### Zr2HfNb2N5 (Cm): search over strain along [010] under uniaxial stress for a target volume per atom

Using PBEsol in Quantum ESPRESSO, I vary the strain along [010] under uniaxial stress until the volume per atom of Zr2HfNb2N5 (Cm) is 11.058 Å³ to within 0.010 Å³. My runs have to be done at one of -3, -1.5, 0, +1.5 and +3 %.

The first run, at 0 %, gives 11.204 Å³.

So far the result is too high. I know that stretching a crystal usually gives it more volume, so the next setting to try was -3 %. It gave 11.055 Å³. Close enough to 11.058 Å³. Search done.